For BaSn2PbO6 (Amm2), the biaxial strain in the (001) plane is to be found at which the density equals 8.15 g/cm³ to within 0.01 g/cm³. The question is answered by calculations with PBEsol, using the unnamed plane-wave code. No settings other than -1, -0.5, 0, +0.5 and +1 % were considered in the calculations.

The search is started at 0 %, where 8.12 g/cm³ is obtained. The next run used −1 %, which gave 8.22 g/cm³. This setting was chosen on the side indicated by physics, since stretching a crystal usually lowers its density and the preceding value was too low. A linear estimate through the last two results gives about −0.30 %. The closest available setting, −0.5 %, is used next and yields 8.17 g/cm³. Between the neighbouring settings −0.5 % and 0 % the result passes through the target 8.15 g/cm³, but neither setting gives a value within the tolerance. A straight line through the two results meets the target at about −0.30 %. The closer setting is −0.5 %, with 8.17 g/cm³.